The task was to find the thickness of a hydrogen-capped film with (110) faces at which the ionisation energy of SiGe (zinc blende) reached 4.616 eV, within 0.010 eV. This was determined with LDA calculations in GPAW. The crystal structures had been relaxed with PBEsol beforehand. The available runs covered 5.9, 9.8, 13.8 and 17.7 Å, and nothing in between or beyond.

A first calculation at 17.7 Å returned 4.521 eV.

The search started from an end setting, where the value was found to be too low. This left settings on one side only. 13.8 Å followed and yielded 4.550 eV.

The step had not gone far enough. Going on to 5.9 Å gave 4.812 eV.

With the target between the values at 5.9 Å and 13.8 Å, 9.8 Å was chosen next, giving 4.613 eV.

That value lay within the tolerance, and the search was closed.